**Adjusting the pressure to reach a target lattice parameter c in SiO2 (P3_221)**

The task was to determine the pressure that brings the lattice parameter c of SiO2 (P3_221) to 5.32 Å within 0.01 Å. I used r2SCAN in the unnamed plane-wave code for this. The calculations can only be carried out at 0, 1.5, 3 and 6 GPa, so the answer is limited to these settings.

I began at 0 GPa, which gave 5.42 Å. With the result too high, I relied on the fact that pressure usually shortens the lattice parameters. That points towards 1.5 GPa, which gave 5.36 Å. A linear estimate based on the last two runs gives about 2.5 GPa, so I took the nearest available setting, 3 GPa. It gave 5.32 Å. As this is within the tolerance, no further runs were needed. The search took three runs in total.